Finding a target mean nearest-neighbour distance among crystals that contain barium

My aim was to find a crystal among 9 crystals that contain barium with a mean nearest-neighbour distance of 1.876 Å, allowing a deviation of 0.040 Å. Each candidate was calculated separately with r2SCAN in the unnamed plane-wave code. The candidates and their known mean atomic mass are given in the following table.

| candidate | mean atomic mass (u) |
|---|---|
| Ba2TiPbO6 (Amm2) | 62.57 |
| Ba2Mn2As2O (P6_3/mmc) | 78.63 |
| Ba3ZrTi2O9 (Amm2) | 49.53 |
| BaCaZr2O6 (Cmmm) | 45.59 |
| BaSr3O8 (Immm) | 44.02 |
| BaCaHf2O6 (Fm-3m) | 63.04 |
| BaZrSe3 (cubic perovskite) | 93.09 |
| BaSrO4 (I422) | 48.16 |
| Ba4TlCdSn2 (R-3m) | 137.94 |

Since earlier results for crystals that contain barium show that a higher mean atomic mass mostly means a larger mean nearest-neighbour distance, I used the mean atomic mass to decide where to look next.

The first candidate I calculated was BaCaZr2O6, and its mean nearest-neighbour distance came out as 2.204 Å.

This was too high, so I chose a crystal with a lower mean atomic mass next: BaSr3O8, whose mean atomic mass is 44.02 u. It gave 1.860 Å.

This crystal matches the target of 1.876 Å within the tolerance, which ended my search.